### Search over biaxial strain in the (100) plane for a target Fermi velocity of NiB (Cmcm)

Calculations with revPBE in FLEUR MaX-R8.1 are used to find the biaxial strain in the (100) plane at which the Fermi velocity of NiB (Cmcm) comes to 4.47 ×10⁵ m/s, within 0.02 ×10⁵ m/s. Before the values were calculated, the structures were relaxed with PBEsol. Runs are possible at -3.6, -2.4, -1.2 and 0 % and at no other settings.

A first run was made at 0 %, giving 4.54 ×10⁵ m/s.

The first run used an extreme setting and gave too high a value. The search can therefore proceed in one direction only, and -2.4 % is selected next. The result is 4.32 ×10⁵ m/s.

The linear estimate based on the last two runs is about -0.8 %. Since -1.2 % is the nearest available setting, it was chosen, giving 4.42 ×10⁵ m/s.

The target of 4.47 ×10⁵ m/s lies between the results for -1.2 % and 0 %, which are neighbouring settings, but neither result is within the tolerance. The closest result, 4.42 ×10⁵ m/s, is obtained with -1.2 %. A straight line between the two results reaches the target at about -0.7 %.